## Which pressure gives MgO (wurtzite) the wanted birefringence

Question: at which pressure does the birefringence of MgO (wurtzite) reach 0.0003, within 0.0002? Calculations with PBEsol in VASP 6.6.1 answer it. Runs are available only at 0, 1.5, 3, 4.5 and 6 GPa.

Run 1 at 0 GPa gives 0.0316. The first run sat at an extreme setting and came out too high. That leaves settings on one side only. 1.5 GPa is next. It gives 0.0026. Right direction, but not far enough. So the next run is at 4.5 GPa. Result: 0.0009. The last two runs, joined by a straight line, point to about 5.6 GPa. The closest available setting is 6 GPa, which gives 0.0003. That is close enough to 0.0003. Search done after four runs.